Calculations with PBE+D3 in CP2K were run to find the biaxial strain in the (0001) plane that brings the volume per atom of SnSeS (P6_3mc) to 25.458 Å³, within 0.040 Å³. For this search, the permitted settings are -1.5, -0.75, 0, +0.75 and +1.5 % and no others.

Starting at 0 %, the calculation yields 25.234 Å³.

It is known that stretching a crystal usually gives it more volume. As the current value is too low, the next setting is +1.5 %, and it gives 25.665 Å³.

The last two runs, joined by a straight line, point to about +0.78 %. Taking the nearest setting, +0.75 %, gives 25.454 Å³.

That is close enough to 25.458 Å³, so the search stops after three runs.